Elastic constant C13 across crystals that contain lutetium: search for a target value

Using CP2K 2026.2 with PBE, candidates from 10 crystals that contain lutetium are calculated one by one until one has an elastic constant C13 of 85.61 GPa within 3.00 GPa.

From earlier calculations, each candidate has a known volume per atom:

```
candidate,structure,volume per atom (Å³)
LuYO3,P3m1,13.4
LuTaO4,I4_1/amd,14.3
LuGa2InO6,P-3m1,12.3
Lu2O3,R-3,14.8
LaLuO3,P6_3/mmc,16.5
KLuS2,R-3m,25.1
KLuF4,R-3m,16.1
LuCo2SiGe,I4mm,14.8
LuGaIn2O6,P-6m2,13.4
Lu2O3,P-3m1,13.0
```

For crystals that contain lutetium, a larger volume per atom has mostly gone with a lower elastic constant C13 in earlier results. The choice is guided by that. For KLuF4, the first candidate, the elastic constant C13 is 26.82 GPa. Since the result falls short of the target, LuGa2InO6 follows, with a smaller volume per atom of 12.3 Å³, and yields 126.72 GPa. Linear estimate: a volume per atom near 13.9 Å³. The closest remaining candidate is LuTaO4 at 14.3 Å³, which yields 85.93 GPa. This crystal is the one sought, matching 85.61 GPa. The search ends after three runs.